Using the unnamed code with HISS, the band gap is calculated for one of 15 crystals that contain gallium after another, until one comes within 0.200 eV of 5.564 eV. Before these calculations, all structures had been relaxed with HSE06.

Below is the mean atomic mass of each candidate, known beforehand.

| candidate | mean atomic mass (u) |
|---|---|
| AgGaS2 (P3m1) | 60 |
| Al2Ga3SbP4 (R3m) | 51 |
| Ba2Al3GaO8 (P3) | 40 |
| RbGaSbH (P3m1) | 69 |
| GaBiO3 (Pcca) | 65 |
| Ga2GeTe (I-42d) | 85 |
| AlGa4P4N (R3m) | 44 |
| GaAg2BS4 (I-4) | 53 |
| SrAlGaSe4 (P4/nbm) | 71 |
| Ba2GaIn3O8 (P3) | 58 |
| Ba2GaFe3O8 (P3) | 46 |
| Ga2O3 (Pbcn) | 37 |
| Ba2Sc3GaO8 (P3) | 43 |
| Ga2In2Te5S (Cm) | 104 |
| Zn2GaNO2 (Cmc2_1) | 41 |

As a guide, earlier results show that crystals that contain gallium with a higher mean atomic mass mostly have a smaller band gap.

Starting with RbGaSbH, the calculation gives 1.653 eV.

That is too low, so the next candidate has a lower mean atomic mass: Ga2O3, with 37 u. It gives 5.474 eV.

This is the crystal that was being looked for, so the search ends here.